At which strain along [010] under uniaxial stress does the density of YSc2Al2InN6 (C2) reach 5.273 g/cm³, within 0.004 g/cm³? We answer this with PBE calculations in VASP. Calculations are available only at -1.6, -0.8, 0, +0.8 and +1.6 %.

We begin at 0 % and obtain 5.232 g/cm³. The current value is too low, and stretching a crystal usually lowers its density. The search therefore moves to -0.8 %, with 5.253 g/cm³. The linear estimate is about -1.56 %. Its nearest available setting, -1.6 %, returns 5.274 g/cm³. This is within tolerance of the target, and no further runs are needed.

The complete sequence of runs is given in the following table.

| strain (%) | density (g/cm³) |
|---|---|
| 0 | 5.232 |
| -0.8 | 5.253 |
| -1.6 | 5.274 |